Which of 11 films with (110) faces has a minimum direct gap of 2.791 eV, within 0.080 eV? We calculate the minimum direct gap candidate by candidate with PBEsol+D3 in SIESTA.

Earlier calculations give the mean nearest-neighbour distance for every candidate, as the following table shows.

```
candidate      crystal structure    film  mean nearest-neighbour distance (Å)
Sn2IF3(110)                 Cmcm   8.1 Å                                 2.37
AlAs(110)            zinc blende   4.1 Å                                 2.42
RbCl(110)              CsCl type  11.0 Å                                 3.33
ZnS(110)             zinc blende   7.7 Å                                 2.28
ZnO(110)             zinc blende   9.7 Å                                 1.92
ZnF2(110)                 rutile  13.6 Å                                 1.98
Zn2CdO3(110)              Cmc2_1  10.1 Å                                 1.97
In2Ge2O7(110)               C2/m   5.3 Å                                 1.85
CdTe(110)            zinc blende  13.8 Å                                 2.77
GaCuSe2(110)               I-42d   4.0 Å                                 2.37
RbI(110)               CsCl type  18.5 Å                                 3.75
```

Earlier results for films with (110) faces show that those with a larger mean nearest-neighbour distance mostly have a larger minimum direct gap. This guides the choice of the next candidate.

1. For RbCl(110), the first candidate, we obtain a minimum direct gap of 4.704 eV.
2. Too high. Next comes ZnS(110), with a smaller mean nearest-neighbour distance of 2.28 Å. We obtain 2.808 eV.

With its value inside the tolerance around the target of 2.791 eV, this crystal completes the search after two runs.